**Searching films that contain lead for a given ionisation energy**

Which of 11 films that contain lead has an ionisation energy of 5.0 eV, within 0.1 eV? The ionisation energy is calculated with PBEsol in Quantum ESPRESSO 7.5, one candidate at a time.

From earlier calculations we know the band gap of each candidate. These values are collected below.

\begin{tabular}{lrrr}
\hline
candidate & crystal structure & film & band gap (eV) \\
\hline
CdPb3S4(11-20) & R-3m & 4.1 Å & 2.0 \\
CdPbTe2(11-20) & R-3m & 4.4 Å & 1.0 \\
SrMg4PbC2O2(11-20) & – & 8 Å, Pb at the surface & 0.5 \\
SnPb2Te2Se(11-20) & P-3m1 & 8.9 Å & 0.6 \\
SnPbTeS(11-20) & R3m & 4.3 Å & 1.2 \\
CdPb3Te4(100) & C2/m & 21.9 Å & 0.6 \\
Pb3Se2S(001) & Immm & 12.8 Å & 0.7 \\
YAuPb(110) & half-Heusler & 4.8 Å & 0.4 \\
PbHBrO(100) & Pnma & 10.9 Å & 2.7 \\
Pb5TeSe4(110) & C2/m & 8.2 Å & 0.9 \\
Pb5Te2Se2S(010) & R3m & 8.8 Å & 1.0 \\
\hline
\end{tabular}

In films that contain lead, as earlier results show, the ionisation energy is mostly higher where the band gap is larger. This points to which candidate to take.

The first candidate is CdPb3Te4(100), with an ionisation energy of 4.2 eV. To bring the value up, we pick a crystal whose band gap is larger: SnPbTeS(11-20), at 1.2 eV. The result is 4.7 eV. The result is below the target. We therefore turn to a crystal with a larger band gap, namely CdPb3S4(11-20) (2.0 eV), and obtain 5.0 eV. Its value matches the target of 5.0 eV within the tolerance, and the search stops after three runs.